Searching among films that contain sulfur for a chosen work function

This search covers 12 films that contain sulfur. The aim is a work function of 2.421 eV, within 0.100 eV, calculated with PBE in the unnamed plane-wave code, one crystal after another. For each candidate, the mean nearest-neighbour distance is already known from earlier calculations. The table collects these values.

| candidate | crystal structure | film | mean nearest-neighbour distance (Å) |
|---|---|---|---|
| CoMo2S4(001) | C2/m | 16.1 Å | 2.28 |
| Sn2SeS(11-20) | R-3m | 6.3 Å | 2.81 |
| ReMoTe2S2(110) | Imm2 | 15.3 Å | 2.49 |
| NaCr2S4(110) | P2/m | 11.9 Å | 2.38 |
| NaY2ScS4(010) | C2/m | 5.8 Å | 2.63 |
| Ti2SeS(100) | Imm2 | 5.0 Å | 2.47 |
| Ir5S2O8(100) | – | 11 Å, S at the surface | 2.01 |
| TiS(10-10) | NiAs type | 11.3 Å | 2.42 |
| CeS(110) | rock salt | 10.1 Å | 2.80 |
| Ag5Se3S2(110) | – | 10 Å, S at the surface | 2.46 |
| CaMn5S6(100) | C2/m | 5.5 Å | 2.35 |
| CuAsS(010) | Pnma | 3.8 Å | 2.23 |

Among films that contain sulfur, a larger mean nearest-neighbour distance mostly goes with a smaller work function, according to earlier results. The search uses this to pick candidates.

CoMo2S4(001) goes first, with a work function of 5.026 eV.

Since the value is too high, we try CeS(110), which has a larger mean nearest-neighbour distance (2.80 Å). Result: 2.429 eV.

This is the crystal we want, and the search ends.